Question: at which share of Mg replaced by Zn does the mean nearest-neighbour distance of Mg2TeS (P3m1) reach 2.5137 Å, within 0.0200 Å? Calculations with vdW-DF-C09 in SIESTA answer it. Runs can be made only at 0, 33.3, 66.7, 83.3 and 100 %. Settings in between cannot be run.

Start at 66.7 %. Result: 2.4364 Å.
This is too low. One run does not show the direction. A second run at 33.3 % gives 2.4717 Å.
The value moved toward the target but did not reach it. A run further on, at 0 %, gives 2.5500 Å.
No setting meets the tolerance. 0 % and 33.3 % are neighbouring settings. The target 2.5137 Å lies between their results, but neither result is close enough. The closer one is 0 %, with 2.5500 Å. A straight line between the two results reaches the target at about 15 %.